**Selection of a crystal by Young's modulus from crystals that contain nickel**

The task was to identify which of 13 crystals that contain nickel has a Young's modulus of 170 GPa within 3 GPa. The Young's modulus was computed successively for individual candidates with EAM in LAMMPS.

Earlier calculations provide the mean nearest-neighbour distance for all candidates, as summarised below.

```
candidate,structure,mean nearest-neighbour distance (Å)
Ni2PdPt,I-4m2,2.6141
CoNiPd,I4mm,2.5322
Fe5Co6NiPt2,P4mm,2.4426
Ni2PdPt,Pmm2,2.5626
Fe3Co2Ni,P-3m1,2.4544
Fe4Ni,Fmmm,2.4372
CoNi2Pd,Pmm2,2.5403
Co3Ni2Pt,I4_1/amd,2.4956
Fe2NiCu,P4/mmm,2.5201
NiAg,R-3m,2.7303
FeCo2Ni,P2/m,2.5048
Fe2NiPt,P4/mmm,2.5339
FeCo4Ni4,I4/mmm,2.4976
```

The choice of candidates was guided by earlier results for crystals that contain nickel, in which a larger mean nearest-neighbour distance mostly goes with a lower Young's modulus.

The first candidate, FeCo2Ni, gives a Young's modulus of 157 GPa. With the value below the target, the search moved to Fe5Co6NiPt2, a crystal with a smaller mean nearest-neighbour distance (2.4426 Å), which gives 192 GPa. A straight line through the two most recent results meets the target at a mean nearest-neighbour distance near 2.4817 Å. The nearest remaining candidate, Co3Ni2Pt with 2.4956 Å, gives 170 GPa. With the tolerance met, this crystal is identified as the one sought.